Finding a crystal with a set Young's modulus among crystals that contain gallium

Which of 16 crystals that contain gallium has a Young's modulus of 223.35 GPa, within 7.00 GPa? I calculate the Young's modulus one candidate at a time with PBE in the unnamed plane-wave code.

I start from the volumes per atom of the candidates, which earlier calculations provide:

| candidate | structure | volume per atom (Å³) |
|---|---|---|
| Al2Ga3As4P | R3m | 23.05 |
| GaInBAs3 | P3m1 | 22.22 |
| YGaIn2O6 | P-6m2 | 13.56 |
| Ga3InS6 | R3 | 19.75 |
| Al2GaSb2As | Imm2 | 27.84 |
| Ga6PN5 | P31m | 13.03 |
| Al2GaAsN2 | Imm2 | 14.08 |
| La3Mg3GaTl2 | P-6 | 27.84 |
| Y2Sc3GaN6 | C2/m | 12.37 |
| YGaIn2N4 | Cm | 15.53 |
| ScAl3Ga2N6 | P3m1 | 11.65 |
| AlGa2SbAs2 | Pm | 25.66 |
| Al2Ga3SbAs4 | Imm2 | 24.85 |
| Al2Ga2Sb3As | Pm | 28.32 |
| AlGa6N7 | C2/m | 9.54 |
| Ga4Te5S | P1 | 31.66 |

For crystals that contain gallium, earlier results show volume per atom and Young's modulus mostly moving in opposite directions: a larger volume per atom usually means a lower Young's modulus. I pick candidates accordingly.

First, AlGa6N7: 358.42 GPa. Above the target, so the next candidate should have a larger volume per atom. Ga3InS6, at 19.75 Å³, gives 63.17 GPa. From a straight line through the two latest results, the target lies near a volume per atom of 14.21 Å³. Al2GaAsN2, with 14.08 Å³, is closest and gives 170.05 GPa. The linear estimate from the last two runs is a volume per atom near 11.25 Å³. The closest remaining candidate is ScAl3Ga2N6, at 11.65 Å³. It gives 225.36 GPa. This crystal fits the requirement. Search complete.